Adjusting biaxial strain in the (001) plane to reach a target minimum direct gap in ZnRh2O4 (spinel)

This search looks for the biaxial strain in the (001) plane that brings the minimum direct gap of ZnRh2O4 (spinel) to 0.881 eV within 0.002 eV. All runs use PBE in VASP. The available settings are -2, -1, 0 and +2 %, and runs at settings in between are not possible.

Starting at 0 %, the calculation gives 0.867 eV. As the value is below the target and the direction is not yet known, a run at -2 % follows. The result is 0.881 eV. With this result inside the tolerance, no further runs are needed.